Searching single layers that contain sulfur for a chosen in-plane Young's modulus

We look for a crystal among 10 single layers that contain sulfur whose in-plane Young's modulus is 105 N/m, within 2 N/m. The in-plane Young's modulus is calculated with r2SCAN, using the unnamed plane-wave code, for one candidate after the other. The table below collects the mean nearest-neighbour distance of the candidates, taken from earlier calculations.

| candidate | mean nearest-neighbour distance (Å) |
|---|---|
| MoS2 | 2.406 |
| SiSnSe2S2 | 2.439 |
| TaSeS | 2.514 |
| Bi2S3 | 2.623 |
| AlGaSeS | 2.373 |
| TaS2 | 2.473 |
| WSeS | 2.454 |
| ZrS3 | 2.339 |
| Hf3SnS8 | 2.555 |
| SnS2 | 2.575 |

Earlier results for single layers that contain sulfur show that those with a larger mean nearest-neighbour distance mostly have a lower in-plane Young's modulus. We use this to guide the choice of the next candidate.

A first calculation for Hf3SnS8 gives 74 N/m. Since the result is below the target, we look for a smaller mean nearest-neighbour distance. WSeS, at 2.454 Å, gives 136 N/m. From a linear estimate, a mean nearest-neighbour distance of about 2.505 Å should hit the target. Of the remaining crystals, TaSeS is closest at 2.514 Å, and its result is 104 N/m. This crystal is the one we were looking for, so the search ends after three runs.